Finding the strain along [1-100] under uniaxial stress that gives Al5Ga2As5P2 (R3m) the minimum direct gap we want

For Al5Ga2As5P2 (R3m), we look for the strain along [1-100] under uniaxial stress that brings the minimum direct gap to 1.05 eV, within 0.01 eV. Each run uses PBE in Quantum ESPRESSO. We can only run calculations at -4.5, -3, -1.5 and 0 %, so those are the settings we have to work with.

Our first try is at 0 %, and it comes out at 1.13 eV. Starting at an end of the range, we get a value that is too high. That leaves one direction to search in. -3 % comes next and gives 1.05 eV. That is within the tolerance, so we stop here after two runs.